A set density sought among crystals that contain iridium

Goal: among 14 crystals that contain iridium, a crystal with a density of 7.6 g/cm³ (within 0.5 g/cm³). Each candidate was run singly with vdW-DF-C09 in SIESTA. Candidates, with their mean atomic mass already known:

```
candidate   structure  mean atomic mass (u)
PdIrGe             Pm                123.76
Ti5Ir3         P4/mmm                102.00
NiPtIr2Si4         Pm                 93.82
Al3NiRhIr        P3m1                 72.46
PtIr7            Cmmm                192.58
Cu2Ir       CdI2 type                106.44
Al3Cu2Ir         Fmm2                 66.71
IrO2           rutile                 74.74
IrRu5             R32                116.26
IrSO             Cmmm                 80.09
CuIr             Cmmm                127.88
Al2Ir          P4/mmm                 82.06
Ir3Ru            Imm2                169.43
NbV2IrO8         C2/m                 42.92
```

Previous results for crystals that contain iridium had shown that the density was mostly higher where the mean atomic mass was higher. This was used to pick candidates.

A first calculation on IrSO gave a density of 9.8 g/cm³.

To bring the value down toward the target, a lower mean atomic mass was tried: Al3Cu2Ir, at 66.71 u, which gave 8.0 g/cm³.

Its result lay within the tolerance, so this was the crystal looked for. The search ended after two runs.